Target: an effective electron mass of 0.527 mₑ, within 0.030 mₑ. Candidates: 10 crystals that contain vanadium. Each is calculated in turn with r2SCAN, using VASP 6.6.1.

From earlier calculations, the candidates have the following band gaps:

```
candidate   structure  band gap (eV)
Cs2SrV4O12     P4/mmm            3.0
VCdO3            Cmcm            1.1
Li6VBr8         Fm-3m            2.4
V2WMoO10          P-4            0.8
NbV3O10            Pm            1.5
Nb2VSbO10          Pm            0.8
Y3VO6           P-62m            0.7
MgVS2            C2/m            1.2
V2ZnO6           C2/m            2.5
V4WMoO16           C2            1.2
```

Guide: among crystals that contain vanadium, earlier results link a larger band gap with a larger effective electron mass in most cases.

The search starts with Nb2VSbO10, which gives 1.268 mₑ. Since the value is too high, the next candidate has a smaller band gap: Y3VO6, with 0.7 eV. Result: 0.520 mₑ. The search is over: this is the crystal sought. Total: two runs.